Search over strain along [0001] under uniaxial stress for Ti5AlRuC3 (R3m). Target volume per atom: 12.912 Å³ within 0.010 Å³. Each run is a PBE calculation in CP2K 2026.2. The choice is limited to 0, +1, +2 and +3 %. Runs at other settings are not possible.

First setting 0 %. The value comes out as 12.767 Å³. Current value: too low. Since stretching a crystal usually gives it more volume, the search moves toward +2 %. The run at +2 % gives 12.918 Å³. This lies within the tolerance. The search ends. An interpolated estimate for exactly 12.912 Å³: about +1.92 %.